We want a crystal among 11 point defects in crystals that contain yttrium whose defect formation energy is 2.323 eV to within 0.500 eV. Each candidate is calculated separately with PET-OMat-S in UPET. Earlier calculations give the outward shift of the neighbours of each candidate:

| candidate | crystal structure | defect | mean outward shift of neighbours (Å) |
|---|---|---|---|
| YSc3O6 | R3 | Sc vacancy (site 3 of 3), cell of 39 atoms | 0.244 |
| YSc4N5 | R-3m | N vacancy (site 3 of 3), cell of 29 atoms | 0.115 |
| YAlIn2N4 | P3m1 | Al vacancy, +1.5% biaxial strain in the (0001) plane, cell of 31 atoms | 0.166 |
| YAl4GaN6 | Cm | N vacancy (site 1 of 6), cell of 35 atoms | -0.093 |
| YSc2N3 | P-3m1 | N vacancy (next to 6 Sc), cell of 23 atoms | 0.082 |
| YClO | P4/nmm | Y vacancy, cell of 23 atoms | 0.159 |
| Y2MgTe4 | P-6m2 | Y-on-Mg antisite, cell of 28 atoms | 0.079 |
| YPt2Si2 | P4/nmm | Pt-on-Si antisite (5-fold site), cell of 30 atoms | 0.176 |
| Li3YBi2 | P-3m1 | Li vacancy (14-fold site), cell of 35 atoms | -0.038 |
| LaYPt4Si4 | Cmmm | Si-on-Pt antisite (site 1 of 2), cell of 30 atoms | -0.039 |
| YRh2 | cubic Laves | Rh vacancy, cell of 23 atoms | -0.004 |

The choice follows a trend from earlier results for point defects in crystals that contain yttrium: where the outward shift of the neighbours is larger, the defect formation energy is mostly higher as well.

1. The first calculation, for the Li vacancy in Li3YBi2, gives a defect formation energy of 0.816 eV.
2. The result lies below the target. A crystal with a larger outward shift of the neighbours comes next, the Rh vacancy in YRh2 (-0.004 Å), and gives 2.175 eV.

That matches the target of 2.323 eV, and the search among the crystals stops here.